Finding the biaxial strain in the (001) plane that sets the volume per atom of Ta3VWC5 (Imm2)

The volume per atom of Ta3VWC5 (Imm2) should come to 10.588 Å³, give or take 0.020 Å³. We vary the biaxial strain in the (001) plane and compute the volume per atom with PBEsol in VASP. The available settings are -1, 0, +1 and +2 %. No other settings can be run.

We start at 0 %. The result is 10.446 Å³. Because stretching a crystal usually gives it more volume, a result that is too low calls for a move toward +2 %. That run gives 10.722 Å³. A linear estimate from the last two runs points to about +1.0 %. We run the nearest setting, +1 %, and get 10.582 Å³. The result meets the tolerance. We stop here.